Which thickness of a film with (001) faces gives LiAlO2 (P4_12_12) the electron affinity we want?

For LiAlO2 (P4_12_12), which thickness of a film with (001) faces gives an electron affinity of 2.462 eV, within 0.009 eV? I find out by running PBE calculations in Quantum ESPRESSO. For the structures themselves I relied on a prior relaxation with PBEsol. Runs are available at 4.7, 7.8, 11 and 14.1 Å and at no other setting.

I begin with 4.7 Å, which yields 2.531 eV. Too high on the first run, at a setting that cannot be pushed further: so the remaining candidates all lie on one side. The next run uses 11 Å and gives 2.394 eV. With the target between the results at 4.7 Å and 11 Å, I go to 7.8 Å next and obtain 2.467 eV. This meets the target of 2.462 eV within the tolerance, and the search stops.